Crystals that contain boron screened for a target extinction coefficient at 589 nm

Calculations with PBEsol in VASP are used to search 8 crystals that contain boron. The target is an extinction coefficient at 589 nm of 0.05, with a tolerance of 0.01. One candidate is calculated at a time.

The minimum direct gap of each candidate is known from earlier calculations. The values are listed below.

<table>
<tr><th>candidate</th><th>structure</th><th>minimum direct gap (eV)</th></tr>
<tr><td>CuBS2</td><td>I-42d</td><td>1.6</td></tr>
<tr><td>CuBSe2</td><td>I-42d</td><td>1.4</td></tr>
<tr><td>CuBSeS</td><td>P-4</td><td>1.5</td></tr>
<tr><td>BAs</td><td>zinc blende</td><td>3.2</td></tr>
<tr><td>Al3B3SbP2N3</td><td>P31m</td><td>0.5</td></tr>
<tr><td>Mg3BN3</td><td>P4/mmm</td><td>0.4</td></tr>
<tr><td>ScB3N4</td><td>P-43m</td><td>3.5</td></tr>
<tr><td>BP</td><td>zinc blende</td><td>3.4</td></tr>
</table>

We draw on earlier results for crystals that contain boron. In these, a larger minimum direct gap usually comes with a lower extinction coefficient at 589 nm. The search is guided accordingly. The starting candidate is CuBSe2. The value obtained is 0.07. Too high. We move to a larger minimum direct gap and select CuBSeS, with 1.5 eV. There the value is 0.05. This crystal meets the requirement, and the search ends.